Among 8 crystals of space group Pmm2, a crystal with a band gap of 3.470 eV ± 0.070 eV is sought. Candidates are calculated one after another using GPAW at the PBE0@PBE level. These calculations start from structures relaxed with a different method, LDA. The mean atomic mass of each candidate is already known and is listed below.

| candidate | mean atomic mass (u) |
|---|---|
| ZnCdTeSe | 96.09 |
| AlGaIn2P4 | 56.28 |
| AlGaIn2Sb4 | 101.67 |
| LaNbPb2O6 | 74.22 |
| ZrSnPb2O6 | 72.03 |
| BeCdTeSe | 82.00 |
| NbPb2BiO6 | 81.23 |
| AlGaIn2As4 | 78.25 |

Earlier results for crystals of space group Pmm2 show that those with a higher mean atomic mass mostly have a smaller band gap. This is used to guide the choice of candidates.

NbPb2BiO6 was calculated first and yielded 3.007 eV. Being below the target, the result points to a lower mean atomic mass. For LaNbPb2O6 (mean atomic mass 74.22 u), the calculation gave 3.486 eV. The value falls within the tolerance, so the search was stopped at this crystal.